## Search among crystals of space group Imm2 that contain tin for a given mean nearest-neighbour distance

Target: a mean nearest-neighbour distance of 2.5578 Å, within 0.0300 Å, among 10 crystals of space group Imm2 that contain tin. Calculations run one candidate at a time, with PBE in GPAW.

The table gives the mean atomic mass of each candidate, known in advance.

| candidate | mean atomic mass (u) |
|---|---|
| SnBi2Se2S | 121.1 |
| Zr3Sn3N8 | 53.0 |
| Li3SnC2 | 27.3 |
| TiSnPb2O6 | 67.7 |
| TiSnAs2Se2 | 79.1 |
| Ge2Sn | 88.0 |
| SiGe2Sn | 73.0 |
| Mg6SiGeSn | 40.6 |
| TiSnAs2S2 | 63.4 |
| Si3Ge2Sn | 58.0 |

Earlier results for crystals of space group Imm2 that contain tin show that those with a higher mean atomic mass mostly have a larger mean nearest-neighbour distance. This guides the choice. A first calculation for Zr3Sn3N8 gives 2.1281 Å. To raise the result, the next crystal has a higher mean atomic mass: Ge2Sn, at 88.0 u. Its calculation gives 2.5648 Å. Found after two runs: this crystal is within the tolerance of the target value.